Using SIESTA 5.4.2 with PBEsol, the maximum atomic spin moment is calculated for one candidate at a time, to find which of 13 films that contain platinum has a value of 1.936 μB, within 0.100 μB. The density of states near the Fermi level of each candidate is already known from earlier calculations and is listed in the table below.

```
candidate        crystal structure                     film  DOS within 0.2 eV of the Fermi level (states/eV per atom)
Ni2Pt(110)                       –   7 Å, Pt at the surface                                                      1.722
CoPt2Rh(010)                  C2/m                    4.0 Å                                                      1.627
FeNi2Pt(110)                  Pmmm                    4.2 Å                                                      1.019
Fe2Co2NiPt(010)               Amm2                    5.5 Å                                                      1.142
CoNiPt(110)                   I4mm                    9.3 Å                                                      1.259
Ni2AuPt(110)                     –   8 Å, Au at the surface                                                      1.455
Ni2PdPt(001)                     –   9 Å, Pt at the surface                                                      1.525
CoPt2Mo(110)                     –   8 Å, Mo at the surface                                                      0.990
Ni2CuPt(110)                     –   8 Å, Cu at the surface                                                      1.490
NiPt(110)                        –   8 Å, Pt at the surface                                                      1.643
Co3Ni2Pt(001)                    –  10 Å, Co at the surface                                                      1.296
FeCoPt(100)                   Imm2                    3.9 Å                                                      1.274
Ni6CuPt(111)                     –   8 Å, Pt at the surface                                                      1.611
```

For films that contain platinum, previous calculations suggest that a higher density of states near the Fermi level usually goes together with a smaller value of the maximum atomic spin moment. The search made use of this trend.

Starting with Ni6CuPt(111), the maximum atomic spin moment comes out as 0.588 μB.

The result lies below the target, so FeCoPt(100) is tried next, as its density of states near the Fermi level is lower (1.274 states/eV per atom). It gives 3.094 μB.

The last two results give a straight line. The target lies at a density of states near the Fermi level of about 1.430 states/eV per atom. Of the candidates left, Ni2AuPt(110) is closest (1.455 states/eV per atom). It gives 0.674 μB.

A linear estimate points to a density of states near the Fermi level of about 1.361 states/eV per atom. Among the remaining crystals, Co3Ni2Pt(001) is closest (1.296 states/eV per atom). For it, 1.943 μB is found.

This result is close enough to the target of 1.936 μB, so the search ends with this crystal after four runs.